# Finding the biaxial strain in the (10-10) plane that gives Al2O3 (R-3c) a chosen density

At what biaxial strain in the (10-10) plane does the density of Al2O3 (R-3c) reach 3.87 g/cm³, to within 0.01 g/cm³? We answer this with calculations using PET-OMat-S in UPET 0.3.1. We can carry out runs at 0, +0.75, +1.5 and +2.25 % and at no other settings.

Starting at +0.75 %, we find 3.83 g/cm³. So far the value is too low. Physics gives a clear hint here: stretching a crystal usually lowers its density. Following that hint, we move to 0 % and obtain 3.87 g/cm³. That is close enough to the target of 3.87 g/cm³, so we stop.